### Searching films with (100) faces that contain nitrogen for a target band gap

Which of 10 films with (100) faces that contain nitrogen has a band gap of 3.5 eV, within 0.2 eV? The band gap is calculated with PBEsol in GPAW 26.7.0 for one candidate at a time. For each candidate, the mean nearest-neighbour distance is known from earlier calculations and is given below.

| candidate | crystal structure | film | mean nearest-neighbour distance (Å) |
|---|---|---|---|
| NaGeNO(100) | Pca2_1 | 8.4 Å | 1.888 |
| In4SbPN2(100) | – | 8 Å, Sb at the surface | 2.236 |
| Ca2ZnN2(100) | I4/mmm | 8.9 Å | 2.009 |
| AlNO4(100) | P2_1 | 3.9 Å | 1.438 |
| NbCrN(100) | P4/nmm | 6.0 Å | 1.990 |
| ScInN2(100) | C2/m | 9.7 Å | 2.179 |
| CsCNO(100) | Pnma | 11.7 Å | 1.669 |
| TaNbN2(100) | Imm2 | 8.8 Å | 2.140 |
| Si2CN4(100) | Aea2 | 5.5 Å | 1.468 |
| Ti3MoN2(100) | Imm2 | 4.1 Å | 2.033 |

Within films with (100) faces that contain nitrogen, earlier results link a larger mean nearest-neighbour distance to a smaller value of band gap in most cases. The candidates are chosen accordingly. First, Ti3MoN2(100) is calculated, giving a band gap of 0.0 eV. This result is too low, so the next candidate has a smaller mean nearest-neighbour distance: Si2CN4(100), with 1.468 Å. It gives 3.6 eV. This crystal matches the target 3.5 eV, so the search stops here after two runs.